**Selecting from point defects in crystals that contain tantalum by target change in volume per atom**

Among 10 point defects in crystals that contain tantalum, the task is to find a crystal whose change in volume per atom is -1.2 % to within 0.2 %. The change in volume per atom is calculated with PBE+D3(BJ), in VASP 6.6.1, candidate by candidate.

For each candidate, the distance to the site's neighbours from earlier calculations is as follows.

| candidate | crystal structure | defect | mean distance to neighbours (Å) |
|---|---|---|---|
| TaS2 | P6_3/mmc | N-doped, cell of 24 atoms | 2.03 |
| TaMoSeS3 | P3m1 | As-doped, cell of 24 atoms | 2.56 |
| TaSnSe4 | P-3m1 | 25% As | 2.61 |
| TaMoTeS3 | P3m1 | Br-doped, cell of 24 atoms | 2.68 |
| ZrHf2TaSe8 | P2/m | La-doped, cell of 24 atoms | 2.86 |
| HfTaW2Se8 | P-6m2 | 4.17% P | 2.52 |
| TaReMo2S8 | Imm2 | 12.5% Sb | 2.79 |
| Ta2WMoSe8 | Imm2 | 12.5% Sb | 2.94 |
| TaW2MoSe8 | Pmm2 | Bi-doped, cell of 24 atoms | 2.90 |
| TaPt2Se2S4 | P-3m1 | P-doped, cell of 36 atoms | 2.37 |

Earlier results for point defects in crystals that contain tantalum show that those with a larger distance to the site's neighbours mostly have a larger change in volume per atom, which guides the choice. Candidate one is Bi-doped TaW2MoSe8: 1.5 %. Above target. Next is As-doped TaMoSeS3, whose distance to the site's neighbours is smaller, at 2.56 Å. It returns -0.8 %. The straight line through the two latest results meets the target at a distance to the site's neighbours near 2.50 Å. The next candidate, HfTaW2Se8 with 4.17% P (2.52 Å), returns -0.9 %. Too high, so the search moves to a smaller distance to the site's neighbours and takes P-doped TaPt2Se2S4, with 2.37 Å. The result is -1.3 %. Close enough to -1.2 %, so this crystal is the one looked for.